The search here runs through 10 crystals that contain sulfur, looking for an effective hole mass of 2.302 mₑ within 0.060 mₑ. Each candidate is calculated in turn with HSE06+D3(BJ), using VASP 6.6.1. The atoms sit where a prior relaxation with r2SCAN+D3(BJ) placed them. The table below lists the band gap of each candidate, taken from earlier calculations.

```
candidate  structure  band gap (eV)
Hg4Se3S           Pm           1.85
H2C4SN        P2_1/c           3.77
W2TeS3          C2/m           1.16
GeS2        P4_2/nmc           2.36
HgS             Pnma           2.47
H16C11S2         P-1           2.65
Hg4SeS3           Pm           2.15
SiS2        P4_2/nmc           2.60
Sn4TeS7         P3m1           1.48
SiGeS4        I4_1/a           2.26
```

Guided by earlier results for crystals that contain sulfur, the search relies on the finding that those with a larger band gap mostly show a larger effective hole mass. The search starts with Hg4Se3S, which gives 0.655 mₑ. To bring the value up, a crystal with a larger band gap is chosen: H2C4SN, at 3.77 eV. It gives 2.330 mₑ. Finally, H2C4SN hits the mark with 2.330 mₑ, and no further runs are needed.